We seek, among 12 crystals of space group R-3m, a crystal with a mean nearest-neighbour distance of 2.942 Å. A deviation of 0.030 Å is accepted. Each candidate is calculated separately with MACE-MPA-0, using MACE 0.3.16. The mean atomic mass requires no new calculation. The table shows it for every candidate.

```
candidate,mean atomic mass (u)
Ni3PtSi8,50
TiMo3,84
Zn4SnS5,54
Pb7Se5S2,136
Mg2ZnAu3,117
BeAu4O6,81
Sn2Pb3S5,102
Zr4WC5,61
Mg8ZnCdO10,27
Cr7Mo6,72
TaRu,141
TiWN2,65
```

For crystals of space group R-3m, earlier results indicate that the mean atomic mass and the mean nearest-neighbour distance tend to rise together. This informs which candidate to try. The starting candidate is TiMo3. The value obtained is 2.727 Å. The result lies below the target. We therefore turn to a crystal with a higher mean atomic mass: Sn2Pb3S5, at 102 u. Its value is 2.963 Å. For Sn2Pb3S5, the result of 2.963 Å is acceptable. The search is complete.